This part records a search among 10 crystals of space group R3m for a minimum optical phonon frequency of 108.1 cm⁻¹, within 3.0 cm⁻¹. Each candidate was calculated on its own with GFN1-xTB in tblite.

I already had the mean atomic mass of each candidate. The list follows.

```
candidate	mean atomic mass (u)
Si7Ge3	41.45
HfSi4C5	35.09
ZrSi4GeN8	27.73
In5P4N	71.20
GaInP2	61.62
GaB4P2N3	21.69
GeSnC12	23.96
Si2Ge2Sn	64.03
AlGa2In2P5	55.09
GaIn3P4	67.26
```

In my earlier results for crystals of space group R3m, those with a higher mean atomic mass mostly have a lower minimum optical phonon frequency. I used this to guide the choice, but only within crystals of space group R3m.

I started with HfSi4C5, whose minimum optical phonon frequency came out as 54.8 cm⁻¹.

Since the result was too low, the next candidate needed a lower mean atomic mass. I chose GaB4P2N3, with 21.69 u, and got 107.4 cm⁻¹.

That matches the target of 108.1 cm⁻¹ within the tolerance, which makes this crystal the one sought. The search took two runs.